The goal is a band gap of 0.52 eV for SiGe (R-3m), within 0.01 eV, by adjusting the biaxial strain in the (11-20) plane. The runs below were done with rSCAN in GPAW. The atomic positions and cell shapes were taken from a prior PBEsol relaxation. The set of settings is fixed at -1.5, -1, -0.5 and 0 %, and runs outside that set are not possible.

A first run at -1 % comes out at 0.59 eV.

Since the result is too high and a single run cannot tell the direction, I checked -1.5 % as well. The result there is 0.51 eV.

That counts as a match for the target, and the search is finished after two runs.

For reference, interpolation between the runs puts exactly 0.52 eV at about -1.438 %.